### Screening crystals that contain gallium for a target band gap

This search looked for a crystal among 11 crystals that contain gallium whose band gap was 1.1 eV to within 0.1 eV. Each candidate was calculated separately with HSE06 in VASP 6.6.1.

Values of volume per atom for each candidate, taken from earlier calculations, were as follows.

```
candidate	structure	volume per atom (Å³)
GaInS3	Cc	24.890
AlGa3Ag4S8	C2	21.618
Ga4SbAs3	Cmc2_1	24.304
GaIn6Sb7	R3	34.090
Ga2CuAgO4	P-6m2	11.559
AlGaTl2Se4	I-42m	26.790
Ga3BN4	P-43m	9.758
YGaN2	R-3m	11.846
AlGa4In3As8	Pm	24.944
Al3Ga2InP6	P3m1	21.224
Ga2CdSnAs4	I-42m	25.511
```

For crystals that contain gallium, earlier results indicated that band gap mostly fell as volume per atom rose, with a larger volume per atom giving a smaller band gap. Candidates were chosen accordingly.

The search began with Ga2CuAgO4, whose band gap came out as 1.7 eV.

The value was too high. The search moved to a larger volume per atom with YGaN2 (11.846 Å³), which gave 2.6 eV.

With YGaN2, the value went the wrong way despite the rule of thumb, so volume per atom was not the only factor. The search was continued. Since the last result exceeded the target, AlGa3Ag4S8 was tried next, as its volume per atom of 21.618 Å³ was larger. It gave 2.5 eV.

Since the last result exceeded the target, AlGaTl2Se4 was tried next, as its volume per atom of 26.790 Å³ was larger. It gave 1.1 eV.

Its result lay close enough to the target of 1.1 eV, so this was the crystal that was looked for.